Goal: find the pressure that gives TaAgW3 (Cm) a lattice parameter c of 2.741 Å, to within 0.001 Å. Method: EAM in LAMMPS 22 Jul 2025. Runs are possible only at 0, 2.5, 5 and 7.5 GPa.

We start at 0 GPa. The result is 2.771 Å. The value so far is too high. Since pressure usually shortens the lattice parameters, the next setting is 5 GPa. It gives 2.751 Å. Draw a straight line through the last two points. It hits the target near 7.5 GPa. The next run is at 7.5 GPa and gives 2.741 Å. This meets the target of 2.741 Å. The search took three runs.